Out of 15 crystals with the wurtzite structure, one with a minimum direct gap of 3.495 eV is sought, within 0.100 eV. Each candidate is calculated in turn with HSE06 in VASP. Relaxation of the structures was done earlier, using r2SCAN. The mean atomic mass is already known for every candidate:

| candidate | mean atomic mass (u) |
|---|---|
| LaN | 76.5 |
| GeC | 42.3 |
| BeSe | 44.0 |
| MgTe | 76.0 |
| GaN | 41.9 |
| MgSe | 51.6 |
| BSb | 66.3 |
| GaP | 50.3 |
| CdTe | 120.0 |
| HgS | 116.3 |
| AlN | 20.5 |
| ZnTe | 96.5 |
| ZnSe | 72.2 |
| InP | 72.9 |
| CdSe | 95.7 |

The search relies on a trend seen in earlier results for crystals with the wurtzite structure. Those with a higher mean atomic mass mostly have a smaller minimum direct gap. For a start, AlN is taken. Its minimum direct gap is 5.615 eV. That is too high, so the next candidate has a higher mean atomic mass: BSb, with 66.3 u. It gives 2.004 eV. By a linear estimate from the last two results, the target lies near a mean atomic mass of 47.4 u. The closest candidate left is GaP (50.3 u). It gives 2.211 eV. The result is below the target. A crystal with a lower mean atomic mass is next, GaN at 41.9 u, and it gives 3.193 eV. The search ends without a match. Based on the results so far and the rule that guided the search, the wanted crystal should have a mean atomic mass between 20.5 u and 41.9 u. None of the untried candidates falls in that range. The closest result was that of GaN, at 3.193 eV.